The biaxial strain in the (100) plane at which the volume per atom of Co2Ni2PdPt3 (Pmm2) reaches 13.43 Å³, within 0.02 Å³, is determined from calculations with MACE-MPA-0 in MACE. The settings accessible to the calculations are restricted to -3, -2, -1 and 0 %.

Starting at 0 %, the calculation yields 13.53 Å³. The last value was found to be too high. This points to the side of -2 %, because stretching a crystal usually gives it more volume, and a value of 13.30 Å³ was obtained with that setting. Assuming a linear dependence between the last two points, the target would be reached at about -0.9 %. At -1 %, the nearest setting available, 13.42 Å³ is obtained. Since the deviation from 13.43 Å³ is within the tolerance, this setting was accepted and the search was terminated after three runs.